**The volume per atom of CdTe (zinc blende) as a function of share of Cd replaced by Zn: work so far**

We want to find the share of Cd replaced by Zn at which the volume per atom of CdTe (zinc blende) comes to 30.36 Å³, to within 0.30 Å³, using PBE+D3 calculations in CP2K. We can run the calculation at 0, 25, 50, 75 and 100 %, but not at settings between these values.

A first run at 50 % yields 31.96 Å³.

The value is above the target. With only one point we cannot yet see the direction, so the next run was at 0 %, giving 35.30 Å³.

A linear estimate from the two most recent runs gives about 74 %. The nearest available setting is 75 %, which yields 30.39 Å³.

This lies close enough to the target value of 30.36 Å³, so no further runs are needed.

The following table gives every run from this report, listed in the order in which it was done.

```
share replaced (%)	volume per atom (Å³)
50	31.96
0	35.30
75	30.39
```